Problem: at which biaxial strain in the (11-20) plane does the minimum direct gap of In2O3 (P3_121) reach 2.19 eV, to within 0.01 eV? We answer this with PBE0@PBE calculations in GPAW. Keep in mind that the geometries come from an r2SCAN relaxation carried out beforehand. Keep in mind that calculations are available only at -1, -0.5, 0 and +1 %, so the answer has to be one of these settings.

At 0 %, the first calculation yields 2.15 eV. The value is below the target. With only one point we cannot yet tell the direction, so we try −1 %, which gives 2.23 eV. Drawing a straight line through the last two results, we expect the target at about −0.50 %. The nearest setting we can use is −0.5 %, and it gives 2.19 eV. This is within the tolerance, so the search stops here.